To pin down the strain along [010] under uniaxial stress at which MgZnSiO4 (Imma) had a minimum direct gap of 3.86 eV, within 0.02 eV, a series of r2SCAN runs was made in VASP. Only a fixed set of settings was available for the simulations: -2.4, -1.2, 0, +1.2 and +2.4 %.

The search began at 0 %, which gave 3.95 eV. That was too high, and a single run could not show which way to go, so a second run followed at −1.2 %. It gave 4.04 eV. Drawing a straight line through the two latest results suggested about +1.2 %. The nearest setting, +1.2 %, gave 3.85 eV. With that, the target of 3.86 eV was met, and the search stopped.